The question here is at which biaxial strain in its plane the electron affinity of SnSe2 (single layer) reaches 5.336 eV, within 0.010 eV, and calculations with PBE in VASP are used to answer it. At our disposal are runs at the settings -1.5, 0, +1.5 and +3 % and at no others, and it is within this set that the answer has to be found.

We begin at 0 %, where the calculation gives 5.260 eV. As the result is too low and one run is not enough to tell the direction, we try +1.5 % next, which gives 5.334 eV. That is close enough to 5.336 eV, so no further run is needed.